**Finding the pressure that gives Ag (fcc) a chosen Drude plasma energy**

Calculations with PBEsol in the unnamed code are used to find out at which pressure the Drude plasma energy of Ag (fcc) equals 9.27 eV, within 0.01 eV. Only the following settings are available for runs: 0, 1.5, 3 and 4.5 GPa.

A first calculation at 0 GPa yields 9.21 eV. An initial calculation at the limit of the range gave a value below the target. Only settings in one direction are therefore left, and 3 GPa follows with 9.30 eV. Drawing a straight line through the last two results, we expect the target near 2.0 GPa. We run at 1.5 GPa, the closest setting available, and obtain 9.26 eV. This result is close enough to the target of 9.27 eV, and we stop here after three runs.